# A search for a set Debye temperature across crystals of space group Cm that contain oxygen

Among 16 crystals of space group Cm that contain oxygen, we look for one whose Debye temperature equals 352.52 K within 10.00 K. MACE calculates the Debye temperature at the MACE-MPA-0 level for one candidate at a time. Below, the table shows the mean atomic mass already available for all candidates.

| candidate | mean atomic mass (u) |
|---|---|
| CdCu5O6 | 43.8 |
| Ta2Nb4O15 | 46.4 |
| SnPbBiSbCl2O4 | 79.2 |
| La3ScO6 | 55.8 |
| Y2TiSiO7 | 33.3 |
| HfGe2SnO8 | 47.5 |
| Sc3InO6 | 34.6 |
| Y2ZrSiO7 | 37.2 |
| La2SiGeO7 | 44.6 |
| La4Te3SO4 | 86.2 |
| Li3Al2GaO6 | 20.0 |
| Y2HfSiO7 | 45.1 |
| Zn6TeSO4 | 51.3 |
| Sc2HfGeO7 | 41.2 |
| MgCuO2 | 30.0 |
| Zn2Al3InO8 | 32.5 |

Earlier results for crystals of space group Cm that contain oxygen show that a higher mean atomic mass mostly goes with a lower Debye temperature. This guides the choice of the next candidate.

The search begins with Ta2Nb4O15. Its Debye temperature comes out at 326.93 K.

That is too low, so the next candidate has a lower mean atomic mass: Sc2HfGeO7, at 41.2 u. It gives 409.84 K.

From the last two results, a linear estimate gives a mean atomic mass of about 44.8 u. The closest candidate left is La2SiGeO7 (44.6 u), which gives 343.88 K.

This crystal fits the target of 352.52 K, and the search stops here.